## Finding a target mean nearest-neighbour distance among crystals that contain lutetium

Here we search 10 crystals that contain lutetium for a mean nearest-neighbour distance of 3.064 Å, allowing 0.040 Å. The calculations use vdW-DF-cx in SIESTA and treat one candidate at a time.

Each candidate comes with a known mean atomic mass, listed here.

```
candidate   structure  mean atomic mass (u)
Lu2AlGaO6          Cm                 54.26
LuAlO3         I4/mcm                 49.99
LuBi        rock salt                191.97
Lu4Ag2AuRu       R-3m                151.71
LuH2         fluorite                 59.00
LuYO3          I4/mcm                 62.37
LuAg        CsCl type                141.42
LuSe        rock salt                126.97
KLuIrO4          I4mm                 67.18
LuYO3             R32                 62.37
```

The choice is guided by what earlier results show for crystals that contain lutetium. Within this group, a higher mean atomic mass mostly comes with a larger mean nearest-neighbour distance.

We begin with LuYO3 (R32), which gives 2.205 Å.

This is too low, so we turn to a crystal with a higher mean atomic mass: Lu4Ag2AuRu, whose mean atomic mass is 151.71 u. It gives 2.906 Å.

Since the value is too low, the next candidate should have a higher mean atomic mass. We take LuBi, with 191.97 u, which gives 3.077 Å.

With this, the target of 3.064 Å is met, and the search among the crystals ends.